We want the pressure at which Ge5Sn (P3m1) has a lattice parameter c of 9.966 Å, give or take 0.020 Å, and find it with PBE in GPAW. The set of possible runs is fixed: 0, 1.5, 3 and 6 GPa.

We start at 3 GPa, which gives 10.105 Å.

The current value is too high. It is known that pressure usually shortens the lattice parameters, so 6 GPa is the sensible next step. The run at 6 GPa gives 9.972 Å.

The result lies within the tolerance, which ends the search after two runs.